Among 12 crystals that contain cadmium, we look for one with an effective electron mass of 0.110 mₑ, to within 0.010 mₑ. Each candidate is calculated in turn with r2SCAN, using VASP. For each candidate the band gap is known from earlier calculations, and the values are as follows.

\begin{tabular}{lrr}
\hline
candidate & structure & band gap (eV) \\
\hline
MgCd6Te6Se & Cm & 1.3 \\
MgCd3O4 & Cmc2\_1 & 0.9 \\
HfCdO3 & C2/m & 3.1 \\
Cd4CF4 & I4/mmm & 1.7 \\
MgZn3Cd2O6 & P1 & 1.0 \\
Mg3Zn2Cd3O8 & Pmm2 & 1.5 \\
Mg2ZnCdO4 & Pmm2 & 1.9 \\
CdHgS2 & R3m & 0.5 \\
Zn6CdTe4Se3 & R3m & 0.6 \\
CdAg2SiTe4 & I-42m & 0.6 \\
Cd5SnSeS5 & Cm & 1.5 \\
Mg4Cd3O7 & Imm2 & 1.7 \\
\hline
\end{tabular}

In earlier results for crystals that contain cadmium, the band gap and the effective electron mass mostly rise together: a larger band gap tends to come with a larger effective electron mass. This informs which candidate we take.

For HfCdO3, the first candidate, the effective electron mass is 0.422 mₑ. Since the value is too high, we pick a candidate with a smaller band gap. That is MgZn3Cd2O6, at 1.0 eV, which yields 0.186 mₑ. Too high. The next candidate, CdHgS2, has a smaller band gap of 0.5 eV and gives 0.063 mₑ. The result falls short of the target. Next comes MgCd3O4, with a larger band gap of 0.9 eV, and it gives 0.187 mₑ. The result exceeds the target. Next comes Zn6CdTe4Se3, with a smaller band gap of 0.6 eV, and it gives 0.118 mₑ. This crystal satisfies the requirement, and we can stop after five runs.